**Selecting from crystals of space group Pmm2 a crystal with a required band gap**

Out of 10 crystals of space group Pmm2, I looked for one with a band gap of 3.52 eV, within 0.10 eV. Each candidate was calculated in turn using PBEsol in GPAW. The geometries come from an earlier relaxation with PBE.

The table below gives the mean atomic mass of every candidate, which was known beforehand.

| candidate | mean atomic mass (u) |
|---|---|
| Al4Co2WMo | 63.20 |
| MgCuSeS | 49.72 |
| MgCdSeS | 61.94 |
| Si4GeSn3 | 67.64 |
| SnPbSe2 | 120.96 |
| MgCd2SnO4 | 53.98 |
| ZrTiSi2O8 | 26.94 |
| Ca2TiSnO6 | 34.27 |
| Zn2Cd2TeSe3 | 90.01 |
| Ni3Cu3Sn2 | 75.52 |

In earlier results for crystals of space group Pmm2, the mean atomic mass and the band gap mostly move in opposite directions, with a higher mean atomic mass going with a smaller band gap, and this guided the choice. For the first candidate, MgCd2SnO4, the band gap is 0.83 eV. Since the result is too low, I moved to ZrTiSi2O8, whose mean atomic mass is lower at 26.94 u, and this gives 3.51 eV. This is within the tolerance, so this crystal is the one that was being looked for.